Search among films that contain titanium for a target net spin moment per atom

We searched 9 films that contain titanium for one with a net spin moment per atom of 0.11 μB (within 0.02 μB). Candidates were calculated one after another with r2SCAN in the unnamed plane-wave code. Before these calculations, all structures had already been relaxed with PBEsol.

From earlier calculations we had the following values of density of states near the Fermi level for the candidates.

| candidate | crystal structure | film | DOS within 0.2 eV of the Fermi level (states/eV per atom) |
|---|---|---|---|
| TiAu(110) | Pmma | 4.9 Å | 1.0 |
| Zr2Ti2VN5(010) | Imm2 | 6.5 Å | 0.5 |
| Ti2Co3Pt3(111) | – | 8 Å, Pt at the surface | 0.7 |
| TiCr2S4(001) | C2/m | 15.8 Å | 0.6 |
| Ti9N2O7(10-11) | – | 7 Å, N at the surface | 0.3 |
| TiNbO4(100) | I-4m2 | 5.9 Å | 0.3 |
| Ti3O5(001) | Cmcm | 14.9 Å | 0.3 |
| Ti2Co3Rh3(111) | – | 8 Å, Rh at the surface | 0.8 |
| Ti2Ru2SO7(010) | – | 13 Å, S at the surface | 0.5 |

The choice followed earlier results for films that contain titanium, in which a higher density of states near the Fermi level was mostly accompanied by a larger net spin moment per atom.

The first candidate was TiAu(110), and its net spin moment per atom came out as 0.66 μB.

This was too high, so a crystal with a lower density of states near the Fermi level came next: Zr2Ti2VN5(010), whose density of states near the Fermi level is 0.5 states/eV per atom. It gave 0.10 μB.

This crystal met 0.11 μB, which ended the search after two runs.